To find where the band gap of MoSe2 (P6_3/mmc) comes to 0.547 eV, within 0.008 eV, we vary the biaxial strain in the (0001) plane and calculate each setting with PBE+D3(BJ) in GPAW. We can compute the crystal only at 0, +1.2, +2.4 and +3.6 %.

The first run, at +1.2 %, gives 0.689 eV.

We are above the target but cannot yet tell which way to move, so the next run uses +3.6 % and returns 0.547 eV. This one is within the tolerance, and the search finishes.